### Searching crystals of space group P-4m2 for a wanted minimum direct gap

Which of 15 crystals of space group P-4m2 has a minimum direct gap of 2.48 eV, within 0.10 eV? The minimum direct gap is calculated with HSEsol in VASP, one candidate at a time. Structures were not relaxed with the method used here but earlier, with PBEsol. Each candidate's mean atomic mass is given below. It does not need to be calculated:

```
candidate  mean atomic mass (u)
CdHgS2                     94.3
AlBAs2                     46.9
ZrHfTi2O8                  41.1
TiSnC2                     47.6
TiSi3C4                    22.5
In2SbP                     95.6
MgHgS2                     72.3
Ga2SbP                     73.0
Zn2SeS                     60.4
MgZnO2                     30.4
Al2SbP                     51.7
Mg2SeS                     39.9
MgHgO2                     64.2
ScInN2                     46.9
ZrTiO4                     33.8
```

To pick the next candidate, we use a trend seen in earlier results for crystals of space group P-4m2: a higher mean atomic mass mostly comes with a smaller minimum direct gap.

The search begins with CdHgS2, whose minimum direct gap is 1.15 eV. Since the result is too low, we pick a crystal with a lower mean atomic mass, namely Ga2SbP (73.0 u), and get 0.83 eV. Contrary to the rule of thumb, the result for Ga2SbP lies further from the target, which shows that mean atomic mass is not all that matters. We carry on. With the value below the target, ZrHfTi2O8 is chosen for its lower mean atomic mass of 41.1 u. It yields 3.87 eV. Drawing a straight line through the last two results gives a mean atomic mass of about 55.7 u. The closest remaining candidate is Al2SbP, at 51.7 u, which gives 1.20 eV. The result is too low, so the search moves to a lower mean atomic mass. For ScInN2, with 46.9 u, the value is 2.98 eV. Next, a linear estimate from the last two results gives a mean atomic mass of about 48.2 u, so TiSnC2 (47.6 u) is calculated. It gives 2.47 eV. The search among the candidates therefore ends with this crystal, whose result lies within the tolerance.